This record asks which of 8 crystals of space group I4_1/amd has a degree of spin polarisation near the Fermi level of 98 %, to within 2 %. The degree of spin polarisation near the Fermi level is calculated for one candidate at a time with PBE in VASP 6.6.1. The candidates and their mean nearest-neighbour distances, as obtained in earlier calculations, are as follows:

| candidate | mean nearest-neighbour distance (Å) |
|---|---|
| VO2 | 1.92 |
| FeB | 1.97 |
| NaCeO2 | 2.42 |
| CoCu | 2.51 |
| MnZnO2 | 2.18 |
| FeNi | 2.51 |
| FeCu | 2.54 |
| NiPt | 2.65 |

Earlier results for crystals of space group I4_1/amd show that those with a larger mean nearest-neighbour distance mostly have a lower degree of spin polarisation near the Fermi level, and this guided the choice of candidates. FeNi is calculated first and gives 70 %. As the result falls short of the target, the next candidate has a smaller mean nearest-neighbour distance. MnZnO2 (2.18 Å) yields 72 %. To bring the value up, a candidate with a smaller mean nearest-neighbour distance is needed. VO2, whose mean nearest-neighbour distance is 1.92 Å, gives 99 %. This crystal meets the target within the tolerance, and the search finished after three runs.